### Selection from crystals of space group Cm by band gap

To identify which of 12 crystals of space group Cm has a band gap of 1.73 eV, within 0.20 eV, candidates are calculated singly with WC in Quantum ESPRESSO. The crystal structures had been relaxed beforehand with PBE. Each candidate is listed below with its mean atomic mass, which is already known.

```
candidate	mean atomic mass (u)
La3LuO6	68.8
GaInN2	53.1
La3YO6	60.2
LuAlGaInO6	48.2
ZrHfN2	74.4
Ga4SbAsP2	67.2
In4SbAsP2	89.7
GeSnSe2	87.3
Hf2TiPb3O9	78.0
PbBi3	208.5
CsLaZrHfO6	63.8
NaLaZr2O6	44.0
```

As a guide, earlier data on crystals of space group Cm show that the band gap is mostly smaller for those whose mean atomic mass is higher.

The first candidate is GaInN2, with a calculated band gap of 0.29 eV. With the result too low, the search turns to a lower mean atomic mass. NaLaZr2O6, with 44.0 u, gives 3.42 eV. Since the value exceeds the target, a crystal with a higher mean atomic mass is chosen next. This is LuAlGaInO6, at 48.2 u, which gives 2.15 eV. Outcome of the screening: no match. Expected range of mean atomic mass, from the results and the search rule: 48.2 u to 53.1 u. Untried candidates in that range: none. Closest computed value: 2.15 eV, for LuAlGaInO6.